### Sc3Ga2N5 (I4/mmm): finding the share of Ga replaced by Al that gives a chosen band gap

I looked for the share of Ga replaced by Al at which Sc3Ga2N5 (I4/mmm) has a band gap of 0.44 eV, allowing 0.01 eV either way, and used PBE in the unnamed plane-wave code for every run. The settings are limited to 0, 25, 50, 75 and 100 %, so any run has to use one of them.

I started at 0 %, which gave 0.49 eV. Starting from the extreme setting gave a result above the target, so there was only one direction left to go. I moved to 50 %, and the result was 0.41 eV. A straight line through the last two runs reaches the target at about 31 %. The nearest setting available is 25 %, and it gave 0.44 eV. Since this lies within the tolerance, no further runs were needed. The search took three runs in total.